### Which of the crystals that contain lutetium has the wanted effective hole mass

We look for an effective hole mass of 2.38 mₑ, within 0.10 mₑ, among 14 crystals that contain lutetium. Each candidate gets its own PBEsol calculation in VASP 6.6.1. Structure relaxation was done separately, with PBE.

Below are the candidates with their minimum direct gap, taken from earlier calculations.

```
candidate       structure  minimum direct gap (eV)
LaLuAl2O6           I-42m                     3.78
LuScS3               R-3c                     1.58
Lu2ScInN4             R3m                     1.64
LuYSe2F2             R-3m                     2.69
LuVO4            I4_1/amd                     2.83
LuAl3O6                R3                     4.79
Lu4HfSe4O4           C2/m                     0.91
LuYTa2O8               C2                     4.19
LuTaO4              P-4m2                     2.80
LuGaIn2O6              R3                     1.95
Lu2Si2O7             C2/m                     4.58
Lu4ZrSe4O4           C2/m                     0.66
Lu4Ti3O12             R-3                     2.61
LuSc3Al2Ga2O12         R3                     4.34
```

Earlier results for crystals that contain lutetium show that a larger minimum direct gap mostly goes with a larger effective hole mass. This guides the choice among these candidates.

The search begins with LuScS3. The result is 0.37 mₑ. The result is below the target, so we pick a crystal with a larger minimum direct gap. This is LaLuAl2O6, with 3.78 eV. It yields 1.04 mₑ. The value falls short. A larger minimum direct gap should help, so LuAl3O6 (4.79 eV) is next. It gives 2.41 mₑ. This is within the tolerance. The search is complete.